Sought: the biaxial strain in the (0001) plane at which Ru6WMo (P-6m2) has an in-plane stress of -14.6 GPa, within 1.0 GPa. Calculations with PBEsol in VASP. Calculations can be run at -2, -1, +1 and +2 % and at no other settings.

Starting at +1 %, the result is 6.3 GPa. The result is too high, and more stretching needs more tensile stress. The search therefore continues with -2 %, giving -14.7 GPa. The search is complete after two runs, as this result lies within tolerance. Exactly -14.6 GPa lies at about -1.99 %, interpolated between runs.